Search over biaxial strain in the (0001) plane for a target effective hole mass in SnS2 (CdI2 type)

The question for this part of the work was at what biaxial strain in the (0001) plane the effective hole mass of SnS2 (CdI2 type) comes to 0.690 mₑ, within 0.020 mₑ. We answered it with LDA calculations in Elk 10.4.9. Structural relaxation had already been carried out with PBE+D3(BJ) before these values were calculated. Only the settings -0.75, 0, +0.75 and +1.5 % were available for runs, and no values between them have been computed.

The first run, at 0 %, gave 0.617 mₑ. That was lower than wanted, but one run could not show which way to go, so we probed at -0.75 % as well and found 0.739 mₑ. With the neighbouring settings -0.75 % and 0 % bracketing the target of 0.690 mₑ but neither result within the tolerance, the search concluded without success. Of the two, -0.75 % came nearest, at 0.739 mₑ. Linear interpolation between them gives an estimate of about -0.45 %.